### Which shear strain between [0001] and [1-100] gives SiC (P6_3mc) the wanted minimum direct gap

Goal: find the shear strain between [0001] and [1-100] at which the minimum direct gap of SiC (P6_3mc) reaches 4.369 eV, within 0.005 eV. Calculations with RS-DDH in VASP are used to answer this. For the structures, a prior HSE06 relaxation was used. Only 0, +1.5, +3 and +4.5 % are available as settings for the runs.

Starting point 0 % yields 4.471 eV. With the starting run at the edge of the range and its value too high, all remaining candidates lie on one side. Result for +3 %: 4.420 eV.

Going further in the same direction, to +4.5 %, gives 4.368 eV, since the last step did not go far enough. This meets the tolerance. Search finished. For the record, interpolating between the runs puts exactly 4.369 eV near +4.47 %.